Which of 13 crystals that contain oxygen has a mean nearest-neighbour distance of 1.8009 Å, within 0.0200 Å? We calculate the mean nearest-neighbour distance for one candidate at a time, with PBEsol in Quantum ESPRESSO 7.5. The mean atomic mass is available for all candidates:

| candidate | mean atomic mass (u) |
|---|---|
| Na2SrV4O12 (P4/nbm) | 27.9 |
| BaZrNbPbO6 (F-43m) | 62.5 |
| ScAlGaInO6 (R3) | 35.2 |
| HfTiO4 (P2_12_12) | 48.4 |
| TiTaPb2O6 (P4/mmm) | 73.9 |
| Hf4Si2GeSnO16 (P-4m2) | 50.7 |
| HfTiO4 (C2/m) | 48.4 |
| ZnSn2O3 (C2/m) | 58.5 |
| ZrSnPb2O6 (Pmm2) | 72.0 |
| LiSiNO (Pca2_1) | 16.3 |
| ZrHf2TiO8 (Cmmm) | 52.0 |
| ZnWO3 (R-3c) | 59.4 |
| AlPO4 (C222_1) | 20.3 |

In earlier results for crystals that contain oxygen, the mean nearest-neighbour distance is mostly larger where the mean atomic mass is higher. This is used to pick candidates.

HfTiO4 (C2/m) comes first and gives 1.9450 Å. The result is above the target, so the next candidate has a lower mean atomic mass. ScAlGaInO6, at 35.2 u, gives 1.9641 Å. The result for ScAlGaInO6 runs against the rule of thumb, showing that mean atomic mass is not the only factor. We continue. Since the value is too high, we pick AlPO4, whose mean atomic mass is lower at 20.3 u. The result is 1.5709 Å. A straight line through the last two results meets the target at a mean atomic mass of about 29.0 u, so we calculate Na2SrV4O12, the nearest remaining at 27.9 u, and get 1.8084 Å. This is the crystal that was looked for, and the search ends.